The aim is to find, among 12 crystals that contain lutetium, a crystal whose band gap is 3.91 eV to within 0.20 eV. Candidates were calculated one after another using TPSS in VASP. Structural relaxation was carried out beforehand with PBE, and the resulting structures were used without further change. The mean atomic mass is available for all candidates and is tabulated here.

| candidate | mean atomic mass (u) |
|---|---|
| LuAlGa2O6 (Cm) | 43.7 |
| LaLuAl2O6 (Imm2) | 46.4 |
| Sr2LuVO6 (P4/mmm) | 49.7 |
| LuAl2GaO6 (R3) | 39.5 |
| LuYAl2O6 (P-3m1) | 41.4 |
| Lu2Si2O7 (C2/m) | 47.1 |
| LuPb2 (I4/mmm) | 196.5 |
| La3LuO6 (Pm) | 68.8 |
| LaLuAl2O6 (R32) | 46.4 |
| KLuTeSe (Pmm2) | 105.2 |
| Lu2VCrO6 (P4/mmm) | 54.9 |
| LuAg2 (I4/mmm) | 130.2 |

For crystals that contain lutetium, earlier results indicate that the band gap is mostly smaller where the mean atomic mass is higher. The choice of candidates follows this tendency. The first candidate is LaLuAl2O6 (Imm2), whose band gap comes out as 4.61 eV. The next candidate is La3LuO6, selected for its higher mean atomic mass of 68.8 u, since the previous value was too high. Its result is 3.90 eV. The result falls within the tolerance, so this crystal is the one that was looked for, and the search ends after two runs.